Density of states near the Fermi level of Nb2Cd3P4 (P-43m) as a function of share of P replaced by Sb

At what share of P replaced by Sb does the density of states near the Fermi level of Nb2Cd3P4 (P-43m) come to 0.557 states/eV per atom, to within 0.005 states/eV per atom? I looked for it with LAK, run in VASP 6.6.1. The crystal structures had been relaxed beforehand with r2SCAN, a different method from the one used here. I can only run it at 0, 25, 50, 75 and 100 %.

The first run, at 25 %, gives 0.570 states/eV per atom.

That is too high. One run doesn't show which way to go, so I made a second one at 0 %. It gives 0.557 states/eV per atom. That result meets the target within the tolerance. No further runs are needed.